We search for the pressure that brings the minimum direct gap of Al2Ga2SbAs3 (Fmm2) to 0.82 eV, within 0.01 eV, using PBEsol calculations in VASP 6.6.1. Runs can be made at 0, 1, 2, 3 and 4 GPa and at no other settings.

We start at 0 GPa and obtain 0.65 eV. With the value of the first run too low at the extreme setting, the search can proceed in one direction only. It continues with 1 GPa, giving 0.71 eV. Fitting a straight line to the last two runs puts the target near 2.8 GPa. At 3 GPa, the nearest available setting, the result is 0.79 eV. A straight line through the last two runs reaches the target at about 3.7 GPa. The nearest available setting, 4 GPa, gives 0.82 eV. The result meets the target of 0.82 eV within tolerance, so the search stops here, after four runs.

All runs described above, in the order performed:

| pressure (GPa) | minimum direct gap (eV) |
|---|---|
| 0 | 0.65 |
| 1 | 0.71 |
| 3 | 0.79 |
| 4 | 0.82 |